We search 12 films that contain magnesium for a surface energy of 0.633 J/m² within 0.070 J/m², running PET-OMat-S+D3(BJ) in UPET on one candidate after another. We already know the mean nearest-neighbour distance of each candidate from earlier calculations, listed here.

```
candidate,crystal structure,film,mean nearest-neighbour distance (Å)
Mg5ZnO6(100),C2/m,4.5 Å,2.0765
MgVO3(010),Cmcm,20.3 Å,1.8468
MgZnCd3Te5(11-20),R3m,9.0 Å,2.7301
MgZnO2(11-20),R3m,9.7 Å,1.9366
MgZn3O4(11-20),P3m1,6.5 Å,1.9227
MgSiN2(100),Pna2_1,10.6 Å,1.7805
MgO(001),rock salt,10.5 Å,2.1040
MgZn4Se4S(11-20),R3m,6.0 Å,2.3908
MgSn2O3(010),P2_1/m,8.0 Å,2.0811
MgZnSe2(11-20),P3m1,8.2 Å,2.4513
KMgAs(100),P4/nmm,4.6 Å,2.7991
MgTa2O6(001),P4_2/mnm,18.4 Å,1.9493
```

For films that contain magnesium, earlier results link a larger mean nearest-neighbour distance to a lower surface energy in most cases, and the search follows this trend. The first calculation, for MgZnCd3Te5(11-20), returns a surface energy of 0.375 J/m². The result falls short of the target. We move to a smaller mean nearest-neighbour distance and take MgZnSe2(11-20) (2.4513 Å), which yields 0.522 J/m². Below target. Next comes MgZn4Se4S(11-20), with a smaller mean nearest-neighbour distance (2.3908 Å), and the result is 0.591 J/m². The result lies within the tolerance, so this is the crystal we look for, found after three runs.